The aim is to find, among 12 crystals of space group P6_3mc, a crystal whose mean nearest-neighbour distance is 2.320 Å within 0.030 Å. Each candidate is calculated in turn with SevenNet-l3i5+D3(BJ) in SevenNet 0.13.0.

The mean atomic mass is available for all candidates and appears in the following table.

```json
[
  {"candidate": "Ga2InSb3", "mean atomic mass (u)": 103.3},
  {"candidate": "GaSe", "mean atomic mass (u)": 74.3},
  {"candidate": "WSeS", "mean atomic mass (u)": 98.3},
  {"candidate": "TiSiC2", "mean atomic mass (u)": 25.0},
  {"candidate": "MgHgSe2", "mean atomic mass (u)": 95.7},
  {"candidate": "CdI2", "mean atomic mass (u)": 122.1},
  {"candidate": "HgCdSe2", "mean atomic mass (u)": 117.7},
  {"candidate": "WTeS", "mean atomic mass (u)": 114.5},
  {"candidate": "GaInS2", "mean atomic mass (u)": 62.2},
  {"candidate": "ZnS", "mean atomic mass (u)": 48.7},
  {"candidate": "MoTeS", "mean atomic mass (u)": 85.2},
  {"candidate": "ZrSiC2", "mean atomic mass (u)": 35.8}
]
```

Earlier results are available for crystals of space group P6_3mc. They show that the mean nearest-neighbour distance mostly rises with the mean atomic mass, so a higher mean atomic mass points to a larger mean nearest-neighbour distance. This guides the selection. Candidate 1 is Ga2InSb3. Its mean nearest-neighbour distance is 2.679 Å. Since the value is too high, GaInS2 is taken next for its lower mean atomic mass of 62.2 u. The result is 2.435 Å. From a straight line through the last two results, the target lies at a mean atomic mass of about 42.8 u. The next candidate is ZnS, with 48.7 u. Its result is 2.330 Å. This value is within the tolerance. The search ends with this crystal, after three runs.